Step by step: setting the volume per atom of HfSiO4 (I4_1/amd) with the biaxial strain in the (001) plane

For HfSiO4 (I4_1/amd), we want to find the biaxial strain in the (001) plane at which the volume per atom comes to 10.98 Å³, within 0.04 Å³. We answer this with calculations using r2SCAN in the unnamed plane-wave code. The settings available to us are limited to -3, -1.5, 0, +1.5 and +3 %, so the search has to stay within these values.

We begin at +3 %. This first run gives 11.25 Å³. Let us use what we know from physics. The current value is too high, and stretching a crystal usually gives it more volume. That points us toward 0 %, and the calculation gives 10.78 Å³. If we draw a straight line through the last two results, it meets the target at roughly +1.3 %. We take the closest available setting, +1.5 %, and get 11.01 Å³. This is close enough to the target of 10.98 Å³, so the search ends after three runs.